**Finding the pressure that gives Pb2SeS (R-3m) a chosen volume per atom**

For Pb2SeS (R-3m), the goal is a volume per atom of 25.3 Å³, with a tolerance of 0.1 Å³. The setting to vary is the pressure, and each run is a PBEsol calculation in ABINIT. The available runs cover 0, 1.5, 3 and 4.5 GPa and nothing in between.

At 0 GPa, the first calculation yields 27.1 Å³.

It is known that pressure lowers the volume per atom. With the current value too high, the search moves to 1.5 GPa and obtains 26.4 Å³.

Drawing a straight line through the last two points puts the target near 3.9 GPa. The closest setting we can use is 4.5 GPa, and it yields 25.2 Å³.

The value meets the target of 25.3 Å³ within the tolerance. The search is complete after three runs.